The aim is to find the biaxial strain in the (0001) plane at which the in-plane stress of CrMoC2 (R-3m) reaches 4.52 GPa, within 1.00 GPa, using PBE calculations in VASP. We can run the calculations at -2, -1, +1 and +2 %, and at no other settings.

The first run, at +2 %, gives 9.49 GPa. The value so far is too high. Because more stretching needs more tensile stress, the next run uses −1 %, which gives −4.96 GPa. From the last two runs, a straight line puts the target at about +1.0 %. Closest to that is +1 %, with a result of 4.84 GPa. The search is complete after three runs, since the value meets the tolerance.